We look for an elastic constant C12 of 93 GPa, within 5 GPa, among 12 crystals that contain oxygen. The candidates are calculated one after the other with PET-MAD-S 1.6+D3(BJ), run in UPET 0.3.1.

For every candidate, the volume per atom is already known from earlier calculations. Here they are.

| candidate | volume per atom (Å³) |
|---|---|
| CaAlAsO (P6_3mc) | 18.2 |
| ZrO2 (P4_2/nmc) | 11.2 |
| NaLiHfMoO6 (R3) | 11.4 |
| SrHfO3 (cubic perovskite) | 13.8 |
| GeSnO4 (P-42_1m) | 10.6 |
| PdO2 (CdI2 type) | 11.1 |
| Ba3WO6 (R-3) | 18.2 |
| Li2BiSbO6 (R3) | 10.7 |
| Ga3In3WO12 (R3) | 11.2 |
| BaTiO3 (cubic perovskite) | 12.6 |
| AlInO3 (R32) | 10.4 |
| Ba2TiSnO6 (P4/mmm) | 13.3 |

Earlier results for crystals that contain oxygen show that those with a larger volume per atom mostly have a lower elastic constant C12. We use this to guide the choice.

The search opens with CaAlAsO, whose elastic constant C12 turns out to be 49 GPa. The value is below the target. We therefore choose SrHfO3, which has a smaller volume per atom of 13.8 Å³, and obtain 69 GPa. The result falls short of the target. So we look for a smaller volume per atom and take BaTiO3, with 12.6 Å³. Its result is 103 GPa. Following the straight line through the last two results leads to a volume per atom near 13.0 Å³. The best match left is Ba2TiSnO6, at 13.3 Å³. Its value is 91 GPa. That is close enough to 93 GPa, and the search ends with this crystal.